Which biaxial strain in the (0001) plane brings the density of Ti (hcp) to 4.60 g/cm³, give or take 0.01 g/cm³? The answer comes from EAM calculations in LAMMPS. Results are available for -2.4, -1.6, -0.8 and 0 %, and nowhere in between.

The first run, at 0 %, gives 4.45 g/cm³.
The value so far is too low. Since stretching a crystal usually lowers its density, the next run uses -0.8 %, which gives 4.50 g/cm³.
A linear estimate from the previous two runs gives about -2.40 %. Next comes -2.4 %, the nearest available setting, with 4.60 g/cm³.
With the target of 4.60 g/cm³ met within the tolerance, the search ends.